Our goal here: a mean nearest-neighbour distance of 2.337 Å for TiNi2PtSi4 (Pm), within 0.001 Å, by choosing the right strain along [001] under uniaxial stress. All runs are done with r2SCAN in VASP 6.6.1. The available settings are -3, -2, -1 and 0 %. Nothing in between can be computed.

At −2 %, our first calculation gives 2.340 Å.

The result so far is too high. Since stretching a crystal usually moves its atoms apart, the next run uses −3 %, which gives 2.336 Å. The result lies within the tolerance, which completes the search.